Which of these 11 crystals that contain carbon has a Fermi velocity of 1.7 ×10⁵ m/s, within 0.2 ×10⁵ m/s? I calculate the Fermi velocity one candidate at a time, with r2SCAN+D3(BJ) in VASP 6.6.1.

Each candidate's volume per atom, taken from earlier calculations, is shown below.

<table>
<tr><th>candidate</th><th>structure</th><th>volume per atom (Å³)</th></tr>
<tr><td>GeC</td><td>WC type</td><td>11.0</td></tr>
<tr><td>LiC</td><td>rock salt</td><td>9.4</td></tr>
<tr><td>BaC2</td><td>P6/mmm</td><td>12.9</td></tr>
<tr><td>GeC</td><td>NiAs type</td><td>10.4</td></tr>
<tr><td>Ba2C</td><td>R-3m</td><td>35.8</td></tr>
<tr><td>GeC</td><td>rock salt</td><td>10.1</td></tr>
<tr><td>LiC</td><td>P6_3/mmc</td><td>11.1</td></tr>
<tr><td>SiC</td><td>WC type</td><td>8.9</td></tr>
<tr><td>LiC</td><td>WC type</td><td>7.8</td></tr>
<tr><td>SnC</td><td>rock salt</td><td>13.2</td></tr>
<tr><td>Si2GeC</td><td>P3m1</td><td>15.0</td></tr>
</table>

For crystals that contain carbon, I know from earlier results that the Fermi velocity is mostly lower when the volume per atom is larger. I pick candidates accordingly. I begin with GeC (NiAs type) and get a Fermi velocity of 6.8 ×10⁵ m/s. Too high. Moving to a larger volume per atom, the next choice is Si2GeC (15.0 Å³), which yields 5.0 ×10⁵ m/s. That is above the target. Next is Ba2C, with a larger volume per atom of 35.8 Å³. Result: 1.6 ×10⁵ m/s. That is the crystal sought. I needed three runs to find it.